The question for this part of the work was which of 11 crystals of three elements reaches a Debye temperature of 843 K, within 20 K. We answered it with revPBE calculations in SIESTA, one candidate after another.

The volume per atom of each candidate is known from earlier calculations and is listed in the table below.

\begin{tabular}{lr}
\hline
candidate & volume per atom (Å³) \\
\hline
CsNaF2 (R-3m) & 20.97 \\
LiBiO3 (R-3) & 13.85 \\
Pb2SeS (P3m1) & 30.38 \\
AlMoN2 (P-3m1) & 9.46 \\
YSc2N3 (P-3m1) & 12.79 \\
BaTaO3 (cubic perovskite) & 14.21 \\
CaPbO2 (Pmma) & 17.00 \\
Al2NiCu (P4/mmm) & 12.79 \\
TiMoN2 (P-3m1) & 10.04 \\
LaScO3 (cubic perovskite) & 13.77 \\
InBN2 (P-4m2) & 10.42 \\
\hline
\end{tabular}

The selection was guided by the trend seen earlier for crystals of three elements, in which a larger volume per atom mostly comes with a lower Debye temperature. The first candidate was Al2NiCu, whose Debye temperature came out as 463 K. As that fell short of the target, TiMoN2 followed, a crystal with a smaller volume per atom (10.04 Å³), and it gave 824 K. That matches the target of 843 K, and the search was complete.